Which of 10 crystals of four elements has a Debye temperature of 171 K, within 20 K? The Debye temperature is calculated for one candidate at a time with r2SCAN+D3(BJ)-ATM in the unnamed code.

For every candidate, the mean atomic mass is known in advance:

```
candidate	structure	mean atomic mass (u)
GaIn3SbAs3	Amm2	95.09
Mg3ZnSn2O8	R-3m	35.98
KBa4Bi3O	I4/mcm	136.82
AlBPN	P3m1	20.69
MgZn3Sn2O8	R-3m	41.85
Ba2NbAlO6	P4/mmm	49.05
BaAg2GeSe4	I222	92.70
Al2InSbP2	P3m1	58.75
MgZn3Cd2O6	P31m	45.10
AlGaIn4N6	Cm	53.34
```

For crystals of four elements, previous calculations show a trend: as the mean atomic mass rises, the Debye temperature mostly falls. A higher mean atomic mass therefore suggests a lower Debye temperature.

1. The calculation for AlGaIn4N6, the first candidate, gives 464 K.
2. Since the value exceeds the target, GaIn3SbAs3 follows, with a higher mean atomic mass of 95.09 u. It yields 246 K.
3. This is too high, so a crystal with a higher mean atomic mass is next: KBa4Bi3O, with 136.82 u. It gives 169 K.

With a value this close to the target of 171 K, this crystal is the answer, found after three runs.